### Determination of the share of Ge replaced by C at which SiGe2Pb (P-4m2) attains a target mean nearest-neighbour distance

It was to be determined at which share of Ge replaced by C the mean nearest-neighbour distance of SiGe2Pb (P-4m2) comes to 2.2157 Å within 0.0200 Å. Calculations were performed with Quantum ESPRESSO at the PBEsol level. The accessible settings are restricted to 0, 25, 50, 75 and 100 %, and no runs are possible at any other value.

Initially, 100 % was used, and 2.0071 Å was obtained.
A value below the target was obtained in the first run, which used a setting at one end of the range. The search is therefore continued on the one remaining side, with 50 %. The result is 2.1527 Å.
Drawing a straight line through the last two points yields about 28 % for the target. The next run was therefore performed at 25 %, giving 2.2038 Å.
This lies within the tolerance, and the search is ended.